# NbN (WC type): the biaxial strain in the (10-10) plane that gives a chosen in-plane stress

The question here is the biaxial strain in the (10-10) plane at which the in-plane stress of NbN (WC type) comes to -18.8 GPa, within 2.0 GPa. It is answered by calculations with PBEsol in VASP. Calculations can be done at -2.4, -1.2, +1.2 and +2.4 % and at no other setting.

Starting at +1.2 %, the result is 8.4 GPa. It is known that more stretching needs more tensile stress. With the current value too high, the search continues at -1.2 %, which yields -9.3 GPa. A straight line through the two latest results crosses the target near -2.5 %. The closest available setting is -2.4 %, and it yields -19.5 GPa. This agrees with -18.8 GPa to within the tolerance, and the search is complete.